# Finding a crystal with a set surface energy among films that contain tungsten

Question: which of 13 films that contain tungsten reaches a surface energy of 2.86 J/m², within 0.07 J/m²? I compute candidates one by one using PBE in VASP. For each candidate, the mean nearest-neighbour distance is already known from earlier calculations:

```
candidate      crystal structure    film  mean nearest-neighbour distance (Å)
TiWSi4(110)                 F222   6.1 Å                               2.4490
W2Mo(100)                   Cmmm   9.0 Å                               2.6871
HfWN2(11-20)               P-6m2   8.8 Å                               2.1293
TaWO4(010)                  Cmmm  14.2 Å                               1.9854
WMo2(001)                   Fmmm   6.7 Å                               2.6812
ZrTiW2N2(010)               Amm2   3.5 Å                               2.0511
Ni2WMo2(100)                C2/m   7.9 Å                               2.5593
TaW(110)               CsCl type   4.6 Å                               2.6712
Pt3W(100)                 I4/mmm   5.9 Å                               2.7048
TiWO4(100)                  Cmmm  10.0 Å                               1.9185
Co3W(0001)              P6_3/mmc   4.1 Å                               2.3902
VW3Si8(010)                 Immm  11.8 Å                               2.5517
TaNbW3(110)                 I4mm   6.8 Å                               2.7214
```

Guide for the choice: in earlier results for films that contain tungsten, crystals with a larger mean nearest-neighbour distance have mostly had a higher surface energy.

The first candidate is TiWO4(100), and its surface energy comes out as 0.95 J/m². The result is below the target. Next is TaNbW3(110), whose mean nearest-neighbour distance is larger at 2.7214 Å. It gives 3.01 J/m². Fitting a straight line to the last two results gives a mean nearest-neighbour distance of about 2.6629 Å. The nearest candidate left is TaW(110), at 2.6712 Å, which gives 2.86 J/m². This crystal meets the target, which ends the search after three runs.